The following question is considered: which of 12 crystals with the Heusler structure has a lattice parameter a of 6.11 Å, within 0.05 Å? The lattice parameter a is obtained with PBEsol in VASP, one candidate after another. The mean atomic mass of each candidate is already known and is listed in the table below.

```
candidate  mean atomic mass (u)
Lu2TlAg                  165.55
NaLi2As                   27.95
AlRuMo2                   79.99
LuPd2Sb                  127.39
Co2NiSn                   73.82
CrBe2Co                   32.24
AlGaRu2                   74.71
ZnCuPt2                  129.77
Mn2FeCo                   56.16
TaZn2Ru                  103.19
Al2NiCu                   44.05
BeCo2Ge                   49.88
```

In earlier results for crystals with the Heusler structure, the lattice parameter a mostly rises with the mean atomic mass, a higher mean atomic mass going with a larger lattice parameter a. This trend guides the selection.

A value of 5.81 Å results for Al2NiCu, the first candidate.

The value is too low. The next candidate is therefore Co2NiSn, whose mean atomic mass is higher, at 73.82 u, and for which 5.85 Å is obtained.

To raise the result, a crystal with a higher mean atomic mass is required, and TaZn2Ru, with 103.19 u, is selected. It gives 6.09 Å.

This crystal meets the target of 6.11 Å within the tolerance and is thus the one that was sought. The search required three runs.